**The volume per atom of In2CdSe4 (I-42m) as a function of pressure**

At which pressure does the volume per atom of In2CdSe4 (I-42m) reach 26.6 Å³, within 0.2 Å³? This is answered by calculations with PET-OMat-S in UPET 0.3.1. Calculations are available only at the following settings: 0, 1.5, 3 and 4.5 GPa.

The search starts at 0 GPa. The result there is 30.2 Å³. Result so far: too high. Physical basis for the next step: pressure lowers the volume per atom. Next setting: 1.5 GPa, giving 28.7 Å³. A linear estimate gives about 3.6 GPa. The next run uses the nearest available setting, 3 GPa, and yields 27.6 Å³. A straight line through the last two points puts the target near 4.4 GPa. We run at 4.5 GPa, the nearest available setting, and obtain 26.7 Å³. This agrees with the target of 26.6 Å³ to within the tolerance, which ends the search after four runs.